### Searching crystals that contain arsenic for a target maximum atomic spin moment

To find a maximum atomic spin moment of 3.448 μB within 0.200 μB among 12 crystals that contain arsenic, the candidates are calculated one by one with r2SCAN in the unnamed code. The structures were taken from an earlier relaxation with PBE.

The density of states near the Fermi level of the candidates, as obtained in earlier calculations, is summarised in the following table.

```json
[
  {"candidate": "CrCuAs (P-62m)", "DOS within 0.2 eV of the Fermi level (states/eV per atom)": 0.262},
  {"candidate": "CrCoAs (P-62m)", "DOS within 0.2 eV of the Fermi level (states/eV per atom)": 0.519},
  {"candidate": "Mn2AlAs (P2_1)", "DOS within 0.2 eV of the Fermi level (states/eV per atom)": 0.506},
  {"candidate": "Ca3TiAs2C (P-6m2)", "DOS within 0.2 eV of the Fermi level (states/eV per atom)": 0.506},
  {"candidate": "FeReAs (P-62m)", "DOS within 0.2 eV of the Fermi level (states/eV per atom)": 0.555},
  {"candidate": "MnAs (NiAs type)", "DOS within 0.2 eV of the Fermi level (states/eV per atom)": 0.450},
  {"candidate": "CrFeAs (P-62m)", "DOS within 0.2 eV of the Fermi level (states/eV per atom)": 0.911},
  {"candidate": "GdCuAs2 (P4/nmm)", "DOS within 0.2 eV of the Fermi level (states/eV per atom)": 0.221},
  {"candidate": "FeMoAs2 (Pmn2_1)", "DOS within 0.2 eV of the Fermi level (states/eV per atom)": 0.462},
  {"candidate": "GdYAs2 (R-3m)", "DOS within 0.2 eV of the Fermi level (states/eV per atom)": 0.073},
  {"candidate": "AlFe6AsN2 (I-42m)", "DOS within 0.2 eV of the Fermi level (states/eV per atom)": 0.619},
  {"candidate": "LaMnBiAs (I4/mmm)", "DOS within 0.2 eV of the Fermi level (states/eV per atom)": 1.027}
]
```

For crystals that contain arsenic, earlier results indicate that the density of states near the Fermi level and the maximum atomic spin moment mostly move in opposite directions: a higher density of states near the Fermi level tends to accompany a smaller value of maximum atomic spin moment. The choice of candidates follows this.

The first candidate is Ca3TiAs2C, with a maximum atomic spin moment of 0.629 μB.

This result is too low, so the next candidate has a lower density of states near the Fermi level: GdYAs2, with 0.073 states/eV per atom. It gives 7.022 μB.

A linear estimate from the last two results puts the target near a density of states near the Fermi level of 0.315 states/eV per atom. The nearest remaining candidate is CrCuAs (0.262 states/eV per atom), which yields 3.675 μB.

Too high a value calls for a higher density of states near the Fermi level, so MnAs (0.450 states/eV per atom) follows. It gives 3.467 μB.

This is the crystal that was looked for, and the search ends.